# Choosing the biaxial strain in the (001) plane to tune the volume per atom of Mg2Cd2Te2SeS (Pmm2)

Using GPAW 26.7.0 and PBE, we sought the biaxial strain in the (001) plane at which the volume per atom of Mg2Cd2Te2SeS (Pmm2) comes to 30.454 Å³, with a tolerance of 0.020 Å³. Runs are available only at -1, -0.5, 0, +0.5 and +1 %.

At −0.5 %, the starting value is 30.307 Å³.

The value so far is too low. Since stretching a crystal usually gives it more volume, the next setting is 0 %, which gives 30.400 Å³.

From a straight line through the last two runs, the estimate is +0.29 %. The run at +0.5 %, nearest to it, gives 30.488 Å³.

No setting meets the target. 0 % and +0.5 % are neighbouring settings whose results bracket 30.454 Å³, but neither is within tolerance. The closest is +0.5 %, with 30.488 Å³, and a straight line between the two reaches the target at about +0.31 %.